### Finding the right biaxial strain in the (001) plane for the mean nearest-neighbour distance of SiGe4Sn3 (P-43m)

We looked for the biaxial strain in the (001) plane that brings the mean nearest-neighbour distance of SiGe4Sn3 (P-43m) to 2.4938 Å, with a tolerance of 0.0020 Å, using PBEsol in VASP. The runs were limited to -2.4, -1.2, 0, +1.2 and +2.4 %, so no other settings were available to us.

The run at 0 % comes out at 2.5168 Å. Our current value is too high. From physics we expect that stretching a crystal usually moves its atoms apart. Following that, we chose -2.4 %, and it gave 2.4939 Å. That lies within the tolerance of the target, so no more runs are needed.